# Which of the films with (110) faces that contain zinc meets a set work function

Using VASP with PBE, we calculate the work function of 10 films with (110) faces that contain zinc one at a time, until one reaches 4.30 eV within 0.04 eV. For each candidate, the mean nearest-neighbour distance from earlier calculations is as follows.

| candidate | crystal structure | film | mean nearest-neighbour distance (Å) |
|---|---|---|---|
| ZnFeCo2(110) | P4/mmm | 8.1 Å | 2.4067 |
| ZnNi4HgSi2(110) | – | 8 Å, Zn at the surface | 2.4097 |
| ZnCdO2(110) | P4/mmm | 4.6 Å | 2.1700 |
| Li2ZnPd4Sn(110) | – | 9 Å, Zn at the surface | 2.6244 |
| ZnNiCuPt(110) | Pmm2 | 6.5 Å | 2.5720 |
| ZnO(110) | rock salt | 10.7 Å | 2.0976 |
| ZnNi2Cu(110) | Heusler | 6.1 Å | 2.4451 |
| TiZn(110) | CsCl type | 4.4 Å | 2.6356 |
| Ti2Zn(110) | I4/mmm | 10.6 Å | 2.7233 |
| Zn2TeO(110) | – | 9 Å, O at the surface | 2.1841 |

Guiding the search is a trend seen earlier in films with (110) faces that contain zinc, whose members with a larger mean nearest-neighbour distance mostly show a smaller work function.

A first run on Zn2TeO(110) yields 5.27 eV.

Above target, so we choose a larger mean nearest-neighbour distance. Ti2Zn(110) (2.7233 Å) gives 4.23 eV.

The linear estimate from the last two results is a mean nearest-neighbour distance of about 2.6870 Å. TiZn(110), with 2.6356 Å, is nearest among those left and gives 4.30 eV.

Here the search ends, since this is the crystal that was looked for.